## Which of the crystals that contain germanium has the wanted mean nearest-neighbour distance

Which of these 11 crystals that contain germanium has a mean nearest-neighbour distance of 2.623 Å, within 0.040 Å? The mean nearest-neighbour distance is calculated with SevenNet-0 in SevenNet, one candidate at a time. To guide the choice, the mean atomic mass is known for all candidates:

```
candidate	structure	mean atomic mass (u)
Co3IrSi3Ge	R3	66
Hf2GeN4	P-3m1	69
LaRhGe3	I4mm	92
FeNi2Ge	P4/mmm	61
GeSn3	I-42d	107
ZrHfGeO6	P3m1	49
Co3IrSiGe	Pm	78
TiNiSiGe	Pmn2_1	52
Si3GeO8	P3	24
NiPdGe	P4/nmm	79
Si3GeO8	P3m1	24
```

As a guide, earlier results show that crystals that contain germanium with a higher mean atomic mass mostly have a larger mean nearest-neighbour distance. The first crystal calculated is Co3IrSiGe. Its mean nearest-neighbour distance is 2.346 Å. That is too low, so the next candidate has a higher mean atomic mass: LaRhGe3, with 92 u. It gives 2.600 Å. The result falls within the tolerance, so this crystal is the answer and no more candidates need checking.